**Screening films with (100) faces for a chosen value of the ionisation energy**

We have 10 films with (100) faces and want one with an ionisation energy of 8.08 eV, give or take 0.10 eV. The ionisation energy is obtained from PBEsol calculations in VASP, for one candidate after another. The band gap of each candidate is known from earlier calculations and is listed below.

| candidate | crystal structure | film | band gap (eV) |
|---|---|---|---|
| SnSiO4(100) | P-42_1m | 4.5 Å | 2.608 |
| Na2LiH3S3(100) | – | 11 Å, Li at the surface | 3.031 |
| HfTiO4(100) | C2 | 4.8 Å | 3.844 |
| AlGa2SbAs2(100) | I-4m2 | 4.1 Å | 1.007 |
| Al5As3P2(100) | Imm2 | 4.0 Å | 2.007 |
| Sr4As2O(100) | I4/mmm | 4.8 Å | 0.758 |
| TiSnO4(100) | I-4m2 | 7.7 Å | 2.734 |
| NaNO2(100) | Imm2 | 7.1 Å | 2.359 |
| ZrTiO4(100) | C2/m | 12.1 Å | 3.068 |
| Ga2AsN(100) | Pmn2_1 | 5.4 Å | 0.922 |

Earlier results for films with (100) faces show that those with a larger band gap mostly have a higher ionisation energy. This guides the choice of the next candidate.

We start with AlGa2SbAs2(100), whose ionisation energy comes out as 4.94 eV. Too low. The next candidate, Na2LiH3S3(100), has a larger band gap (3.031 eV) and gives 5.72 eV. To bring the value up, we pick HfTiO4(100), whose band gap of 3.844 eV is larger. This yields 8.02 eV. That matches 8.08 eV within the tolerance, so this crystal is the one sought, found after three runs.